### Searching over the share of S replaced by Se for a wanted volume per atom of Tl3AsS3 (R3m)

For Tl3AsS3 (R3m), we want to find the share of S replaced by Se at which the volume per atom comes to 31.134 Å³, within 0.100 Å³. We answer this with calculations using PBE in the unnamed plane-wave code. To answer this, we work with a short list of settings: 0, 33.3, 66.7 and 100 %. No other settings can be used for the runs.

Our first calculation is at 33.3 %, and the result is 30.095 Å³.
We are too low so far. A single run does not show which way to go, so a second run at 66.7 % is needed. It gives 31.126 Å³.
This is close enough to the target of 31.134 Å³, so the search ends after two runs.